Calculations with MACE-MPA-0 in MACE 0.3.16 were used to determine the share of Ge replaced by Si at which Ge3N4 (I-43d) attains a formation energy of −0.39 eV/atom, within 0.05 eV/atom. Within this study, runs can be made at 0, 33.3, 50, 83.3 and 100 % and at no other setting.

At 0 %, the initial calculation yields −0.03 eV/atom. 50 % was tried next, because the first run, made at the end of the range of settings, gave a value that was too high and left candidates on one side only. It gave −0.53 eV/atom.

From a straight line through the two most recent points, the target lies at roughly 36 %. At 33.3 %, the closest setting available, we obtain −0.37 eV/atom. This lies within the tolerance, and the search for −0.39 eV/atom ended after three runs.

For completeness, the table below gives every run described above in chronological order.

```
share replaced (%)  formation energy (eV/atom)
0                                        −0.03
50                                       −0.53
33.3                                     −0.37
```